### Selection of a crystal from crystals that contain niobium by its density

The question is which of 15 crystals that contain niobium has a density of 4.91 g/cm³, within 0.30 g/cm³. The density is calculated for one candidate at a time with PET-MAD-S 1.6 in UPET. Values of mean atomic mass are known in advance for all candidates and are shown below.

\begin{tabular}{lr}
\hline
candidate & mean atomic mass (u) \\
\hline
Nb4Ge3C (P-43m) & 75 \\
Ti2NbN3 (Immm) & 38 \\
NbRh (Pmma) & 98 \\
TaNb3N5 (Cm) & 59 \\
NbAl3 (I4/mmm) & 43 \\
Ta2NbCN2 (Pm) & 82 \\
Ta2NbCN2 (Amm2) & 82 \\
TaNb2GeO8 (Pmm2) & 47 \\
TiNbO4 (Cmmm) & 34 \\
Hf4TaNb2C7 (Cm) & 83 \\
Nb2SiC (R-3m) & 56 \\
Nb4N3 (I4/mmm) & 59 \\
ZrNb3C4 (Pmmm) & 52 \\
ZrNbN2 (Imma) & 53 \\
TaNbW2S8 (Cmm2) & 75 \\
\hline
\end{tabular}

For crystals that contain niobium, earlier results show that a higher mean atomic mass mostly goes with a higher density. This was used to guide the choice.

The first candidate is Hf4TaNb2C7, for which a density of 11.68 g/cm³ is obtained. To bring the result down, TiNbO4 was tried, having a lower mean atomic mass of 34 u. It gives 5.11 g/cm³. The search therefore stops here, since this is the crystal that was sought.